For KYMgN2 (P-4m2), the aim is to find the pressure at which the volume per atom becomes 21.441 Å³, within 0.100 Å³. This was done with TPSS, using VASP. I should say that runs are possible at 0, 1, 2, 3 and 4 GPa and at nothing in between.

Starting at 4 GPa, the result was 20.056 Å³. The value so far is too low. Since pressure lowers the volume per atom, the next setting belongs on the side that corrects this, so I tried 3 GPa, which gives 20.465 Å³.

A straight line through the last two runs reaches the target at about 0.6 GPa. The nearest setting available is 1 GPa, which gave 21.437 Å³. That meets the target within the tolerance, so there was no need to go further. In all, the search used three runs.